### Biaxial strain in the (001) plane needed for a chosen strain normal to the plane in Hf3CrC2N2 (P4mm)

We look for the biaxial strain in the (001) plane at which Hf3CrC2N2 (P4mm) has a strain normal to the plane of 0.21 %. A deviation of up to 0.04 % is accepted. Each run is a PBE calculation with VASP 6.6.1. The list of possible settings is fixed: -1, -0.5, +0.5 and +1 %. Runs at other settings are not possible.

The first run, at +0.5 %, gives −0.18 %.

The search stands at a value that is too low. It is known that a crystal that is stretched in a plane usually gets thinner across it. Following that, the next setting is −1 %. It gives 0.39 %.

From a linear estimate, the target lies at about −0.53 %. We pick −0.5 %, the nearest available setting, and get 0.19 %.

That is within the tolerance of the target. The search ends here.